Using PBE in GPAW, we searched for the share of Se replaced by Te giving a volume per atom of 29.273 Å³ for Zn2CdSe3 (P3m1), to within 0.300 Å³. Only the settings 0, 33.3, 66.7 and 100 % were accessible to the calculations.

We started at 33.3 %, which gave 27.454 Å³. The result fell short of the target. To find the direction, a second run followed at 100 %, which gave 31.431 Å³. Following a straight line through the previous two runs to about 64 %, we ran at the nearest setting, 66.7 %, and obtained 29.408 Å³. It was within the tolerance, so the search stopped there.

All runs are collected in the following table in the order they were carried out.

<table>
<tr><th>share replaced (%)</th><th>volume per atom (Å³)</th></tr>
<tr><td>33.3</td><td>27.454</td></tr>
<tr><td>100</td><td>31.431</td></tr>
<tr><td>66.7</td><td>29.408</td></tr>
</table>